This search seeks the biaxial strain in the (010) plane at which the mean nearest-neighbour distance of Cd2Hg2Te2SeS (Pmm2) equals 2.6533 Å within 0.0010 Å, computed with PBE+D4 in CP2K. Calculations are available only at -2.25, -1.5, -0.75 and 0 %.

The run at -2.25 % returns 2.6478 Å. The current value is too low, and stretching a crystal usually moves its atoms apart. The search therefore moves to -1.5 %, with 2.6539 Å. This satisfies the tolerance, and the search is complete after two runs.